To find a crystal with a minimum optical phonon frequency of 139.8 cm⁻¹ (tolerance 6.0 cm⁻¹) among 11 crystals that contain titanium, we calculated candidates individually with MEAM in LAMMPS 22 Jul 2025. Known values of the mean atomic mass for all candidates are given in the following table.

```
candidate	mean atomic mass (u)
Ti7V (P-6m2)	48.25
TiNi3 (Cu3Au type)	55.99
TiAl (P4/mmm)	37.42
TiAl2Ni3 (P-3m1)	46.32
Ti3Al2Ni3 (Pm)	46.71
Ti3Al (P6_3/mmc)	42.65
TiAl3 (Cu3Au type)	32.20
Ti5Co11 (P4mm)	55.47
TiPt3 (Cu3Au type)	158.28
TiV (R-3m)	49.40
TiAl (WC type)	37.42
```

For crystals that contain titanium, earlier results indicate that the minimum optical phonon frequency is mostly lower where the mean atomic mass is higher. This served as a guide in the search.

With Ti5Co11 as the first candidate, the minimum optical phonon frequency is 82.2 cm⁻¹.

Next, TiAl3 was chosen for its lower mean atomic mass of 32.20 u, since the previous value was too low. It yields 224.1 cm⁻¹.

Assuming a linear relation between the last two points, the target corresponds to a mean atomic mass of roughly 46.02 u. Among the candidates left, TiAl2Ni3 is closest at 46.32 u, and it yields 157.2 cm⁻¹.

Following the linear estimate of about 49.99 u for the mean atomic mass, the next candidate was TiV (49.40 u), which yields 155.9 cm⁻¹.

With the results in hand and the search rule applied, the wanted crystal is expected to have a mean atomic mass between 49.40 u and 55.47 u. Among the candidates not yet tried, none lies in that range, and the search therefore ends here. The closest value was found for TiV, namely 155.9 cm⁻¹.